### Search over the pressure for a target volume per atom of HfTiMo2 (P2/m)

The aim of this part was to find the pressure at which the volume per atom of HfTiMo2 (P2/m) reached 16.38 Å³, within 0.03 Å³. To answer this, calculations were run with PBEsol in VASP 6.6.1. Calculations could be done only for the settings 0, 1.5, 3, 4.5 and 6 GPa, and no values between or beyond these were available.

The first run, at 6 GPa, gave 16.01 Å³. At this point the value was too low. From physics, pressure lowers the volume per atom. Following this, 3 GPa was run next and gave 16.26 Å³. A linear estimate based on the last two runs gave about 1.6 GPa. The run at the nearest available setting, 1.5 GPa, gave 16.39 Å³. The result was within the tolerance, and the search ended here after three runs.